For Pt3Sn (Cu3Au type), the pressure required for a Fermi velocity of 3.169 ×10⁵ m/s within 0.006 ×10⁵ m/s is located by successive PBEsol runs in Quantum ESPRESSO 7.5. The calculations used structures relaxed at the r2SCAN level. Calculations are available only at the following settings: 0, 2.5, 5 and 7.5 GPa.

The first run, at 0 GPa, gives 3.087 ×10⁵ m/s. With the first result, obtained at the end of the range, lying below the target, the remaining candidates all lie on one side. 5 GPa follows and yields 3.170 ×10⁵ m/s. This agrees with the target within the tolerance. The search ends after two runs. An interpolated value of about 4.94 GPa corresponds to exactly 3.169 ×10⁵ m/s.